## Finding a crystal with a chosen minimum direct gap among crystals that contain scandium

Among 14 crystals that contain scandium, we seek one whose minimum direct gap equals 5.30 eV within 0.10 eV, evaluating the candidates one after another with rSCAN in VASP 6.6.1.

For each candidate, the formation energy has already been calculated, and these values are collected in the following table.

| candidate | formation energy (eV/atom) |
|---|---|
| Ca2ScNbO6 (P4/mmm) | -3.227 |
| ScInO3 (R3c) | -2.851 |
| ScN (P6_3/mmc) | -2.104 |
| ScTaO4 (Cmmm) | -3.478 |
| Sc2GaInO6 (P-6m2) | -2.853 |
| YScTa2O8 (P2) | -3.553 |
| Sc2SnPbO6 (R-3) | -2.629 |
| ScGaIn2N4 (Pm) | -0.663 |
| Ba2ScNbO6 (Pmm2) | -3.421 |
| ScIn2N3 (P3m1) | -0.724 |
| Sr2ScNbO6 (Pmm2) | -3.404 |
| LuScTa2O8 (P2) | -3.542 |
| YSc2InN4 (Pmm2) | -1.554 |
| ScAlO3 (R3c) | -3.601 |

Since earlier results for crystals that contain scandium show a higher formation energy mostly accompanying a smaller minimum direct gap, the search among them relied on this tendency.

For the first candidate, YSc2InN4, the calculation gives 1.15 eV.

This is too low, so a crystal with a lower formation energy comes next: ScAlO3, whose formation energy is -3.601 eV/atom. It gives 5.34 eV.

The search thus ends with this crystal as the one that was sought.